For Co2Sn3Pb (Fmm2), the pressure is varied until the lattice parameter a comes to 5.3522 Å within 0.0050 Å. Method: HISS+SOC, program: the unnamed code. The available settings are limited to 0, 2, 4, 6 and 8 GPa.

Run 1, at 0 GPa: 5.4374 Å.

Result so far: too high. It is known that pressure usually shortens the lattice parameters. Accordingly, 4 GPa was run next and gave 5.3791 Å.

By a straight line through the two latest results, the target lies at about 5.8 GPa. The run at 6 GPa, nearest to it, gives 5.3527 Å.

The result lies within the tolerance of the target, so the search was ended after three runs.